# BaWO4 (I4_1/a): finding the biaxial strain in the (001) plane that gives the wanted minimum direct gap

Here we look for a biaxial strain in the (001) plane that brings the minimum direct gap of BaWO4 (I4_1/a) to 4.599 eV. The tolerance is 0.004 eV. The runs use LDA in VASP 6.6.1. The geometry of each crystal was relaxed earlier, using r2SCAN. Pick from -2.25, -1.5, -0.75 and 0 %. Those are the only settings we can run.

The first try is at -1.5 %, and it gives 4.650 eV. Too high. We do not yet know which way the setting should move. A second run at -0.75 % gives 4.622 eV.

A straight line through the last two points meets the target at roughly -0.13 %. So we try 0 % next. The result is 4.597 eV. Good, that is within the tolerance. No more runs are needed.